## Matching a set electron affinity within a group of films with (010) faces

Which of 9 films with (010) faces has an electron affinity of 3.9 eV, within 0.1 eV? We calculate the electron affinity for one candidate at a time. Each run uses r2SCAN in the unnamed code.

We start from known values. The table shows the band gap of each candidate, taken from earlier calculations.

| candidate | crystal structure | film | band gap (eV) |
|---|---|---|---|
| Li2O(010) | Pnma | 7.7 Å | 3.08 |
| NbVO5(010) | Cm | 9.2 Å | 2.08 |
| TiS2(010) | Pca2_1 | 11.8 Å | 0.50 |
| Ge2SnC3(010) | Imm2 | 5.0 Å, H-capped | 2.90 |
| In5AsP3N(010) | Imm2 | 6.1 Å | 0.27 |
| AlGaIn2P4(010) | Cm | 6.1 Å | 0.90 |
| Zn2CdHg2Te5(010) | Imm2 | 6.7 Å | 1.31 |
| Na3Ag2Cl5(010) | Immm | 8.3 Å | 2.76 |
| Si3Sn(010) | Fmm2 | 19.3 Å, H-capped | 0.60 |

We know something about films with (010) faces from earlier results. When their band gap rises, their electron affinity mostly falls. So a candidate with a larger band gap likely has a smaller electron affinity.

We begin with Li2O(010), which gives 1.0 eV.

The last result is too low. We therefore try AlGaIn2P4(010), whose band gap of 0.90 eV is smaller. This gives 4.7 eV.

Draw a straight line through the last two points. It meets the target at a band gap of about 1.37 eV. We take Zn2CdHg2Te5(010), with 1.31 eV, which gives 3.9 eV.

This crystal meets the tolerance. The search ends after three runs.